# Screening the band gap of crystals that contain indium

To find a crystal with a band gap of 1.07 eV within 0.06 eV among 11 crystals that contain indium, candidates are calculated one after another with LAK in VASP. Structural relaxation preceded these calculations and used PBE.

The search can draw on the mean atomic mass, which is known for every candidate:

```
candidate      structure  mean atomic mass (u)
AlGa2In3N6            P1                  49.6
Ga2In3As5          I-4m2                  85.9
SrInBi          P6_3/mmc                 137.1
In4SbN3             P3m1                  77.9
GaInAs2               C2                  83.6
Al3In3SbAs2P3       P31m                  65.8
Sc3In2N5          I4/mmm                  43.5
In2O3               Pbcn                  55.5
Zn3AlInO6            R3m                  39.4
Sc3InN4             R-3m                  38.2
InPb2BiO6          Fm-3m                  83.4
```

Within crystals that contain indium, those with a higher mean atomic mass have mostly shown a smaller band gap in earlier results, and the selection follows this rule.

Calculation starts with SrInBi, whose band gap comes out at 0.00 eV. The value is too low, which points to a lower mean atomic mass. The next candidate, Ga2In3As5 at 85.9 u, gives 0.45 eV. Since the result falls short of the target, the next choice is Al3In3SbAs2P3, whose mean atomic mass of 65.8 u is lower. It yields 1.05 eV. This is the crystal sought, and the search ends.